Biaxial strain in its plane and the film height of MoSe2 (single layer)

For MoSe2 (single layer), the aim is a film height of 3.368 Å within 0.007 Å, reached by varying the biaxial strain in its plane. The runs use PET-OMAD-S in UPET. Runs can be carried out at -3, -1.5, 0, +1.5 and +3 %, and at no other setting.

Starting at -3 %, the calculation returns 3.401 Å. The value from the first run, made at the end of the available range, is too high. The search accordingly moves to the settings that remain on one side, beginning with 0 %, which gives 3.330 Å.

Following a straight line through the two latest results leads to about -1.6 %. The nearest setting, -1.5 %, produces 3.365 Å. The result therefore matches the target of 3.368 Å within the tolerance, and no further runs are needed.